**In3SbAs2 (Cm): setting the volume per atom by varying the biaxial strain in the (010) plane**

The aim is to find the biaxial strain in the (010) plane that brings the volume per atom of In3SbAs2 (Cm) to 31.32 Å³, with a tolerance of 0.05 Å³. Runs were done with r2SCAN in VASP. Apart from 0, +0.75, +1.5 and +2.25 %, no settings are accessible to the runs.

The initial run was done at 0 % and yields 30.68 Å³. The value so far is too low. Since stretching a crystal usually gives it more volume, the next run uses +0.75 %, which gives 30.99 Å³. From a straight line through the two most recent results, the target should be met near +1.55 %. The run was made at +1.5 %, the nearest possible setting, giving 31.31 Å³. The target of 31.32 Å³ is thus met within tolerance, and the search stops here.